Calculations with PBEsol in GPAW 26.7.0 are used to find the thickness of a film with (11-20) faces at which the minimum direct gap of Hg2TeSe (R3m) comes to 0.32 eV, within 0.05 eV. Calculations can be run only at the settings 4.5, 6.7, 9 and 11.2 Å, so the answer has to be taken from among these values.

At 6.7 Å, the first run yields 0.73 eV. With the result too high and only one point so far, a second run at 9 Å is needed. It yields 0.63 eV. The result approached the target but fell short, so the search continues at 11.2 Å, which gives 0.35 eV. This meets the target of 0.32 eV within the tolerance, and no further runs are needed.